Screening crystals that contain bismuth for one particular transverse speed of sound

The task is to find, among 13 crystals that contain bismuth, one with a transverse speed of sound of 1.976 km/s, give or take 0.040 km/s. Each candidate is calculated in turn with PET-MAD-S 1.6 in UPET 0.3.1. For each candidate, the mean nearest-neighbour distance comes from earlier calculations. They are listed below.

```
candidate      structure  mean nearest-neighbour distance (Å)
RbK3Bi8            P-4m2                                3.495
AlAg6Bi             Pmm2                                2.869
AlInBi2             Pmmm                                3.044
Al3GaBi2SbP           Cm                                2.531
AlGaIn2Bi2As2       Pmm2                                2.616
Na6BiAs            P-6m2                                3.007
Al2InBi2As            Cm                                2.606
AlGaBi2            P-4m2                                2.755
GaIn2BiSb2          Imm2                                2.775
TaNb5Bi6              Cm                                2.871
InAg6Bi             Pmm2                                2.943
Lu4Bi3P            Pm-3m                                3.004
Cd2BiAsS6          P-31c                                2.508
```

The choice of candidates draws on a trend seen in crystals that contain bismuth. There, a larger mean nearest-neighbour distance mostly goes with a lower transverse speed of sound.

1. Starting with AlInBi2, we get 1.591 km/s.
2. This is below the target. A candidate with a smaller mean nearest-neighbour distance should help, and AlGaBi2 has one, at 2.755 Å. Its result is 1.882 km/s.
3. Following a straight line through the last two points leads to a mean nearest-neighbour distance of about 2.662 Å. Among the remaining crystals, AlGaIn2Bi2As2 is closest, at 2.616 Å. It yields 1.976 km/s.

That result is close enough to the target of 1.976 km/s. The search ends with this crystal.